## Finding the right share of P replaced by As for a chosen density in MoP (WC type)

The goal is a density of 8.0 g/cm³ for MoP (WC type), give or take 0.1 g/cm³. The question is what share of P replaced by As gets there. We use MS0 calculations in VASP to find out. Runs were possible at a fixed set of settings only. These were 0, 33.3, 66.7 and 100 %.

At 0 %, the calculation gives 7.4 g/cm³. With 33.3 %, the value is 7.9 g/cm³. This setting comes next because the first run, at one end of the range, gave a value that was too low. Only one side was left to try. That is within the tolerance, and the search ends.